For Si4Ge3Sn (Pm), the share of Ge replaced by C is to be found at which the volume per atom equals 22.7 Å³ to within 0.5 Å³. The question is answered by calculations with PBEsol, using VASP. No settings other than 0, 33.3, 66.7 and 100 % were considered in the calculations.

The value obtained in the first run, at 100 %, is 13.4 Å³. The extreme setting used first gave too low a value. Consequently, only the settings on one side were left to be tried, and the run with 66.7 % followed, yielding 16.2 Å³. The direction of the last step was correct, but the step was too small. A run at 0 %, further in the same direction, gives 22.6 Å³. The deviation from the target is within the tolerance. The search was therefore closed.